Step by step: matching a target minimum direct gap among crystals with the cubic perovskite structure

The task is to pick, from 16 crystals with the cubic perovskite structure, a crystal whose minimum direct gap is 3.701 eV, give or take 0.100 eV. Each candidate is calculated in turn with PBEsol, using GPAW 26.7.0.

The following table gives one value per candidate: its formation energy, as found in earlier calculations.

| candidate | formation energy (eV/atom) |
|---|---|
| CsPbF3 | −2.48 |
| GeSnO3 | −1.07 |
| CsSrI3 | −1.82 |
| RbMgF3 | −3.26 |
| KSrH3 | 0.03 |
| CaHfO3 | −3.24 |
| YBO3 | −2.44 |
| PbZrO3 | −2.49 |
| RbGeBr3 | −1.23 |
| KCdCl3 | −1.47 |
| CsBaI3 | −1.81 |
| LaInO3 | −2.27 |
| KGeI3 | −0.94 |
| RbCdBr3 | −1.33 |
| TiSnO3 | −2.26 |
| BaTiO3 | −3.18 |

When we choose among the candidates, a pattern from earlier results helps. In crystals with the cubic perovskite structure, those with a higher formation energy mostly have a smaller minimum direct gap.

1. To begin, we calculate GeSnO3 and obtain a minimum direct gap of 2.392 eV.
2. Too low, so next comes CsBaI3 with a lower formation energy of −1.81 eV/atom, giving 3.663 eV.

This falls within the tolerance, so the search is complete after two runs, and this crystal is our answer.